Which of the tin-doped crystals that contain germanium meets a target substitution energy

Target: a substitution energy of 0.49 eV, within 0.08 eV. Candidates: 13 tin-doped crystals that contain germanium. Method: PBEsol in VASP, one calculation per candidate.

Here is the change in volume per atom for each candidate, taken from earlier calculations.

| candidate | crystal structure | defect | change in volume (%) |
|---|---|---|---|
| Zn2SiGeP4 | I-4 | Sn-doped, cell of 32 atoms | 2.22 |
| Ga4GeO8 | C2/m | Sn-doped, cell of 26 atoms | 5.29 |
| CoGe | P2_13 | Sn-doped, cell of 32 atoms | 1.81 |
| CdGeP2 | I-42d | Sn-doped, cell of 32 atoms | 1.61 |
| LaRhGe3 | I4mm | Sn-doped, cell of 25 atoms | 1.77 |
| Si4Ge | R3m | Sn-doped, cell of 30 atoms | 1.61 |
| TiPdGe | P-62m | Sn-doped, cell of 27 atoms | 2.04 |
| Si3Ge3N8 | Pm | Sn-doped, cell of 28 atoms | 3.89 |
| SiGe3 | P3m1 | Sn-doped, cell of 36 atoms | 1.39 |
| In2Ge2O7 | Fd-3m | Sn-doped, cell of 44 atoms | 0.81 |
| Al3Pd4Ge | R3 | Sn-doped, cell of 32 atoms | 1.39 |
| SiGe | R-3m | Sn-doped, cell of 32 atoms | 1.51 |
| Be2SiGeP4 | I-4 | Sn-doped, cell of 32 atoms | 2.20 |

In earlier results for tin-doped crystals that contain germanium, a higher substitution energy mostly came with a larger change in volume per atom, so the change in volume per atom serves as a guide. The search opens with Sn-doped Al3Pd4Ge, and the result is 0.16 eV. Since the value falls short, we turn to Sn-doped CoGe, with a larger change in volume per atom of 1.81 %. The result is 0.90 eV. The result is above the target. Moving to a smaller change in volume per atom, we try Sn-doped SiGe (1.51 %), which gives 0.46 eV. This is the crystal we were looking for, found after three runs.